Using PET-OMat-S in UPET 0.3.1, we calculate the volume per atom of Nb2W2As3P5 (Cm) at several settings of the strain along [010] under uniaxial stress, looking for the one that gives 16.50 Å³ within 0.02 Å³. Runs are available at -2, -1, 0, +1 and +2 % and at no other settings.

The first run, at -1 %, gives 16.42 Å³. Our current value is too low. Because stretching a crystal usually gives it more volume, the next run uses 0 %, and the result is 16.51 Å³. This result is close enough to the target, so the search stops after two runs. An interpolation between the runs puts the exact target of 16.50 Å³ at about -0.11 %.